# Finding a crystal with a set bulk modulus among crystals of space group Cm

Which of 12 crystals of space group Cm has a bulk modulus of 155.83 GPa, within 6.00 GPa? The bulk modulus is calculated with PBEsol in the unnamed plane-wave code, one candidate at a time.

Earlier calculations give the following mean nearest-neighbour distances for the candidates.

| candidate | mean nearest-neighbour distance (Å) |
|---|---|
| AlGa2In3N6 | 1.9674 |
| CaCu2SiSeS3 | 2.2552 |
| WMoSiGe3 | 2.6412 |
| AgSi2P3 | 2.2606 |
| Ge3Sn3Te3Se2S | 2.8053 |
| ZrTiPb2O6 | 2.0108 |
| Al3In3SbAs4P | 2.4799 |
| Sc2AlGaN4 | 2.1046 |
| Ga6SbAsP4 | 2.3821 |
| Sc2NbSbO8 | 1.9422 |
| In6SbAs4P | 2.6140 |
| Ga5InN6 | 1.9558 |

Among crystals of space group Cm, a larger mean nearest-neighbour distance has mostly gone with a lower bulk modulus in earlier results, and the search uses this. CaCu2SiSeS3 comes first and gives 67.29 GPa. Too low, so next comes a crystal with a smaller mean nearest-neighbour distance: Sc2NbSbO8, at 1.9422 Å. It gives 156.89 GPa. The crystal fits the target 155.83 GPa. The search is finished.